Our goal here: a band gap of 0.401 eV for Si3Ge5 (Cm), within 0.005 eV, by choosing the right biaxial strain in the (001) plane. All runs are done with r2SCAN in VASP. Calculations are limited to this set: 0, +0.5, +1 and +1.5 %.

The first run, at 0 %, gives 0.413 eV. The first run used the setting at one end of the range, and its result was already too high. That leaves only the settings on one side, so the next run uses +0.5 %, which gives 0.386 eV. Between 0 % and +0.5 % there is no further setting to try, and neither of them lands within the tolerance of the target. Of the two, 0 % comes closest with 0.413 eV. If we draw a straight line between the results, 0.401 eV is reached at about +0.22 %.